Finding the share of Si replaced by Al that gives Ta3Si3C5 (Cm) a target mean nearest-neighbour distance

I wanted to find the share of Si replaced by Al at which Ta3Si3C5 (Cm) has a mean nearest-neighbour distance of 2.09 Å, give or take 0.01 Å, and used PBEsol in GPAW 26.7.0 to get there. For this I'm restricted to runs at 0, 33.3, 66.7 and 100 %.

My first run was at 66.7 %, which gives 2.05 Å. That falls short of the target. With only one run the direction is unknown, so I checked 33.3 %, which gives 1.97 Å. That step went the wrong way, so I tried 100 %, on the other side. It gives 2.09 Å. That is within the tolerance, so I stopped there.